The aim is to find the share of Sb replaced by As that gives BaMg2Sb2 (P-3m1) a lattice parameter a of 7.88 Å, within 0.03 Å. This is worked out with a series of calculations using PET-OMAD-S in UPET. Results can be obtained for 0, 25, 50, 75 and 100 % and nothing in between.

The first run, at 0 %, gives 8.23 Å. The opening run sat at one end of the range of settings, and its value was too high. With only one direction left to explore, we move to 25 %, which produces 8.11 Å. A straight line through the last two runs reaches the target at about 73 %. The nearest available setting is 75 %, which gives 7.87 Å. That is close enough, and the search ends.